The question here is at which biaxial strain in the (001) plane the volume per atom of Cs2TaNbO6 (Pmm2) reaches 17.638 Å³, within 0.020 Å³. We answer it with r2SCAN calculations in VASP 6.6.1. Runs can be done at -3.6, -2.4, -1.2 and 0 %, but not at any setting in between or beyond.

Our starting point is 0 %, which gives 18.108 Å³. So far the value is too high. Since stretching a crystal usually gives it more volume, the next setting to try is -1.2 %, which gives 17.979 Å³. Drawing a straight line through the last two points puts the target near -4.4 %, so we run at -3.6 %, the closest setting available, and get 17.631 Å³. This result is close enough, so no further runs are needed.

The table below lists every run described above, in the order in which they were made.

| strain (%) | volume per atom (Å³) |
|---|---|
| 0 | 18.108 |
| -1.2 | 17.979 |
| -3.6 | 17.631 |